We want the share of P replaced by As at which the maximum zone-centre vibration frequency of InP (zinc blende) comes to 295 cm⁻¹, give or take 3 cm⁻¹. Calculations with SevenNet-0 in SevenNet 0.13.0 should tell us. We can run the calculations at 0, 25, 50, 75 and 100 % and at no other settings.

Starting point: 0 %, which gives 302 cm⁻¹. Run one was already at the end of the range, and the value was too high. That leaves one direction to go, so the next run used 50 %. Result: 286 cm⁻¹. A straight line through the last two runs reaches the target at about 22 %. The nearest available setting is 25 %, which gives 295 cm⁻¹. That result is within the tolerance, which wraps up the search after three runs.

The runs described above are gathered in the following table, listed in the order they were run.

```json
[
  {"share replaced (%)": 0, "max. vibration at Γ (cm⁻¹)": 302},
  {"share replaced (%)": 50, "max. vibration at Γ (cm⁻¹)": 286},
  {"share replaced (%)": 25, "max. vibration at Γ (cm⁻¹)": 295}
]
```